# Selecting among crystals that contain arsenic by Debye temperature

Among 9 crystals that contain arsenic, we want the one whose Debye temperature lies within 3.0 K of 265.6 K. We calculate the Debye temperature for one candidate at a time with PET-OMAD-S, using UPET. For each candidate we already have the mean nearest-neighbour distance from previous calculations, as listed here:

| candidate | mean nearest-neighbour distance (Å) |
|---|---|
| AlGa2In2As5 (R3m) | 2.5011 |
| Ga3AlAs4 (P-43m) | 2.4551 |
| Ga7Sb6As (R3m) | 2.6010 |
| AlIn3As3P (Pm) | 2.5071 |
| MoAsP (Cmc2_1) | 2.3617 |
| AlIn2BAs4 (Cm) | 2.3200 |
| Cd2SiGeAs4 (I-4) | 2.4437 |
| Al2Ga2InAs5 (Cm) | 2.4706 |
| Ag6AsPTe8 (Pm) | 2.6240 |

For crystals that contain arsenic, previous results indicate that the Debye temperature mostly falls as the mean nearest-neighbour distance rises: a larger mean nearest-neighbour distance tends to mean a lower Debye temperature. The choice of candidate follows this trend.

We start with Ag6AsPTe8. It gives 140.3 K.

Since the value is too low, the next choice is Al2Ga2InAs5, whose mean nearest-neighbour distance of 2.4706 Å is smaller. It yields 303.8 K.

A straight line through the last two results suggests a mean nearest-neighbour distance near 2.5064 Å. AlIn3As3P, at 2.5071 Å, is the nearest remaining candidate and yields 266.0 K.

This is close enough to the target, and the search among the candidates ends here after three runs.